At which biaxial strain in the (001) plane does the volume per atom of SrLi2Nb2O7 (I4/mmm) come to 11.52 Å³, within 0.02 Å³? The question was answered with PBEsol calculations carried out in VASP 6.6.1. Runs are available at -3, -1.5, 0, +1.5 and +3 % and at no other settings, which means the setting in question can only be one of these.

At -3 %, the first value obtained is 11.48 Å³. It is known that stretching a crystal usually gives it more volume. With the current value too low, this pointed the search toward -1.5 %, and the run there gave 11.58 Å³. Here the search stops short of success: the target 11.52 Å³ lies between the results for -3 % and -1.5 %, with no setting in between, and neither result is within the tolerance. The closer one is -3 %, at 11.48 Å³, and linear interpolation suggests about -2.4 %.